The question for Si (diamond) is at which thickness of a hydrogen-capped film with (111) faces its minimum direct gap reaches 1.539 eV, within 0.020 eV. I am answering it with LDA calculations in ABINIT. The crystal structures used here had already been relaxed with PBEsol before I ran these calculations. My runs are restricted to 6.3, 9.4, 12.5 and 15.7 Å.

My first calculation was at 12.5 Å. The result is 1.609 eV.

That is too high, but from one run I cannot yet say which way the setting should change. A second run at 6.3 Å gives 1.899 eV.

The last step went the wrong way. The next run, at 15.7 Å on the opposite side, gives 1.552 eV.

This is within the tolerance, so I stopped the search after three runs.